### A search among films with (11-20) faces for a chosen maximum atomic spin moment

The task is to find, among 9 films with (11-20) faces, one with a maximum atomic spin moment of 1.18 μB, within 0.10 μB. Candidates are calculated one after another with PBEsol in GPAW 26.7.0. Earlier calculations provide the mean nearest-neighbour distance of all candidates, listed here.

```
candidate            crystal structure                    film  mean nearest-neighbour distance (Å)
FePdSi4(11-20)                    R-3m                   3.8 Å                               2.3144
MnZnSe2(11-20)                    P3m1                   8.1 Å                               2.4174
FeNi(11-20)                    WC type                   7.4 Å                               2.4206
Mg5Zn3Cu2O10(11-20)                  –  8 Å, Cu at the surface                               1.9073
MnCdSeS(11-20)                     R3m                   7.6 Å                               2.4686
Co3Ge2(11-20)                    P-6m2                   5.8 Å                               2.3529
MnCoGe(11-20)                 P6_3/mmc                   6.0 Å                               2.4103
Mn2BiAs(11-20)                   P-6m2                   3.8 Å                               2.4682
Fe2TeSe(11-20)                   P-6m2                   7.8 Å                               2.4099
```

Among films with (11-20) faces, a larger mean nearest-neighbour distance has mostly gone with a larger maximum atomic spin moment in earlier results. This guides which candidate to try next.

1. MnCoGe(11-20) is the first candidate. Its result is 2.77 μB.
2. This is too high, so we move to a crystal with a smaller mean nearest-neighbour distance: FePdSi4(11-20), with 2.3144 Å. It gives 0.82 μB.
3. We next take Co3Ge2(11-20), whose mean nearest-neighbour distance of 2.3529 Å is closest to the linear estimate of 2.3321 Å from the last two results. It gives 1.06 μB.
4. From a straight line through the two most recent results, the target corresponds to a mean nearest-neighbour distance of about 2.3721 Å. The closest remaining crystal is Fe2TeSe(11-20) (2.4099 Å), with a result of 1.58 μB.

The outcome of this search is negative. Based on the results in hand and on the rule that steered the choice of candidates, we expected the right crystal to have a mean nearest-neighbour distance somewhere between 2.3529 Å and 2.4099 Å. The remaining candidates all lie outside that range, so no further run was set up. Of the crystals computed, Co3Ge2(11-20) gave the nearest value, 1.06 μB.